We ask at which biaxial strain in the (001) plane the density of Hf4CN3 (Pm-3m) reaches 13.729 g/cm³, within 0.020 g/cm³, and answer this with calculations using r2SCAN in VASP. Only the settings -1, -0.5, 0, +0.5 and +1 % enter the calculations, so the answer must come from among them.

The first run, at 0 %, gives 13.613 g/cm³.

The search now has a value that is too low. Because stretching a crystal usually lowers its density, it turns to -0.5 %, and this run produces 13.722 g/cm³. This meets the target of 13.729 g/cm³ within the tolerance, so no further runs are needed.